The 11 crystals that contain zinc considered here are calculated one at a time with PBE+D3(BJ) in SIESTA, until one gives a bulk modulus of 63.23 GPa within 5.00 GPa. The table below lists the formation energy for each candidate, taken from earlier calculations.

\begin{tabular}{lr}
\hline
candidate & formation energy (eV/atom) \\
\hline
MgZnHg2Te4 (I-4) & -0.3190 \\
Zn3CdO4 (P-43m) & -1.4411 \\
ZnSiN2 (R-3m) & -0.7268 \\
MgZn3Se4 (Pmm2) & -0.7237 \\
ZnIn4HgS8 (F-43m) & -0.7874 \\
CaZn3O4 (P-43m) & -1.9346 \\
MgZn6O7 (Imm2) & -1.6290 \\
MgZnO2 (I-42d) & -2.0559 \\
Zn3Hg3Te2Se3S (P31m) & -0.3323 \\
MgZnCdHgTe4 (I-4) & -0.3581 \\
ZnSe (wurtzite) & -0.5803 \\
\hline
\end{tabular}

Within crystals that contain zinc, earlier work shows that a lower bulk modulus is mostly found together with a higher formation energy, and candidates are chosen accordingly. Starting with MgZnCdHgTe4, one obtains 39.46 GPa. The result falls short of the target. The next candidate is therefore ZnSe, whose formation energy is lower at -0.5803 eV/atom, and it yields 63.11 GPa. This crystal meets the target within the tolerance and is the one sought, found after two runs.